At which strain along [100] under uniaxial stress does the transverse strain of In2Ag9Au (Cmmm) reach 0.260 %, within 0.050 %? Calculations with r2SCAN in VASP can answer this. Runs were possible at a fixed set of settings only. These were -1.6, -0.8, +0.8 and +1.6 %.

A first calculation at +1.6 % gives −0.539 %.

The current value is too low. Here the physics helps, since a crystal that is stretched in one direction usually shrinks across it. The next setting is therefore −0.8 %. It gives 0.249 %. This is close enough to the target of 0.260 %. The search stops after two runs.